### A target minimum direct gap among crystals of space group Pm

Which of 12 crystals of space group Pm has a minimum direct gap of 2.0 eV, within 0.1 eV? Calculations with rev-vdW-DF2 in VASP are run for one candidate at a time.

Earlier calculations give the mean nearest-neighbour distance of each candidate. The values are listed below.

| candidate | mean nearest-neighbour distance (Å) |
|---|---|
| Ge2Sn2TeSeS2 | 2.5938 |
| Au2C2SN2O | 1.4570 |
| WMoSe3S | 2.4773 |
| Cu2C2SN2O | 1.4195 |
| Ge2Sn2TeS3 | 2.5850 |
| SiAs2TeO8 | 1.7448 |
| W2Mo2TeSe7 | 2.5559 |
| Ag2C2SN2O | 1.4766 |
| Ge3SnAsS2Cl | 2.5016 |
| Pb8Te2Se5S | 3.0263 |
| W3MoTe2Se6 | 2.5755 |
| Ga8Se7S | 2.4505 |

Earlier results for crystals of space group Pm show that the mean nearest-neighbour distance and the minimum direct gap mostly move in opposite directions. This trend guides the choice of candidates. The first candidate is Ag2C2SN2O. Its minimum direct gap comes out as 2.3 eV. This result is too high. A crystal with a larger mean nearest-neighbour distance is taken next. This is SiAs2TeO8, with a mean nearest-neighbour distance of 1.7448 Å, and it gives 2.0 eV. This crystal meets the target of 2.0 eV within the tolerance. Two runs were needed in total.